## Matching a wanted electron affinity within a set of single layers

The task is to find, among 11 single layers, one whose electron affinity is 3.9 eV, within 0.1 eV. Candidates are calculated one after another with LDA in PySCF. Structural relaxation was done beforehand, with r2SCAN+D3(BJ).

Earlier calculations give the following values of band gap for the candidates:

```
candidate  band gap (eV)
BiSbSe3             0.58
ZnI2                2.60
IrBr3               1.71
WS3                 1.22
As2S3               2.19
ZrS2                1.11
Sb2Te3              0.67
WMoS4               1.68
Bi2TeSe2            0.97
PbI2                2.39
W2SeS3              1.82
```

We choose candidates with one rule in mind: in earlier results for single layers, those with a larger band gap mostly had a smaller electron affinity.

The calculation for WS3, our first candidate, gives an electron affinity of 4.5 eV.

The value is above the target. A larger band gap is therefore sought, and IrBr3 (1.71 eV) is calculated next, giving 3.9 eV.

That matches the target within the tolerance. This crystal is the one we were looking for.